**Films that contain tantalum screened for a target density of states near the Fermi level**

Among 8 films that contain tantalum, one with a density of states near the Fermi level of 0.443 states/eV per atom to within 0.030 states/eV per atom was sought. Candidates were calculated one at a time with PBE in GPAW.

The mean nearest-neighbour distance of each candidate, known from earlier calculations, is listed in the following table.

```
candidate        crystal structure                     film  mean nearest-neighbour distance (Å)
Ta2V3Si(10-10)            P6_3/mmc                    8.6 Å                               2.5390
TaWMo2(110)                Heusler                    4.5 Å                               2.6029
Sc2Hf3Ta3(0001)                  –  10 Å, Ta at the surface                               2.8863
TaFeN2(11-20)                P-6m2                    4.4 Å                               2.0075
TaNb3O8(010)                  Cmmm                   10.5 Å                               1.9733
TaNb2C3(001)                I4/mmm                   20.2 Å                               2.1959
TaV(100)                      Cmmm                    8.0 Å                               2.6182
TaWO4(010)                    Cmmm                   14.2 Å                               1.9826
```

The choice of candidates was guided by earlier results for films that contain tantalum, in which those with a larger mean nearest-neighbour distance mostly show a higher density of states near the Fermi level.

The first candidate is TaWMo2(110), with a calculated density of states near the Fermi level of 0.984 states/eV per atom. Too high. A crystal with a smaller mean nearest-neighbour distance is chosen, TaFeN2(11-20) (2.0075 Å), and gives 0.603 states/eV per atom. The value lies above the target. The search therefore moves to TaNb3O8(010), whose mean nearest-neighbour distance of 1.9733 Å is smaller, and obtains 0.453 states/eV per atom. This matches 0.443 states/eV per atom within the tolerance, and the search ends with this crystal.